# Required share of Hf replaced by Zr for a given mean nearest-neighbour distance of Hf4Nb2C3N3 (Pm)

I need the share of Hf replaced by Zr at which Hf4Nb2C3N3 (Pm) has a mean nearest-neighbour distance of 2.2383 Å, with a tolerance of 0.0010 Å. To find it I ran PET-OMat-S calculations in UPET 0.3.1 at several settings. For this check, calculations are possible at 0, 25, 50, 75 and 100 % only, and I cannot add intermediate settings.

The first run, at 100 %, gives 2.2634 Å. The first run was at the end of the setting range, and its value was too high. With only one direction left, I moved to 50 %, which gave 2.2469 Å. A linear estimate from the last two points puts the target near 24 %. I ran the closest setting, 25 %, and got 2.2383 Å. This value is acceptable, and I stopped the search.